At which biaxial strain in the (100) plane does the band gap of YNbO4 (P2_1) come to 4.516 eV, within 0.009 eV? This was determined from HSE06@PBE calculations in GPAW. Prior to these calculations, the geometries were relaxed using another method, PBEsol. It should be kept in mind that calculations are possible at -2.4, -1.6, -0.8 and 0 % and at no other settings.

The first run, at 0 %, gives 4.567 eV. The first run was made at an extreme of the available settings, and its result was too high. Only settings on one side therefore remain, so −1.6 % was tried next. This gave 4.455 eV. From a straight line through the two most recent results, the target should be met near −0.73 %. The run was made at −0.8 %, the nearest possible setting, giving 4.520 eV. This falls within the tolerance, so the search is complete after three runs.

A summary of all runs, in the order of execution, is given here.

| strain (%) | band gap (eV) |
|---|---|
| 0 | 4.567 |
| −1.6 | 4.455 |
| −0.8 | 4.520 |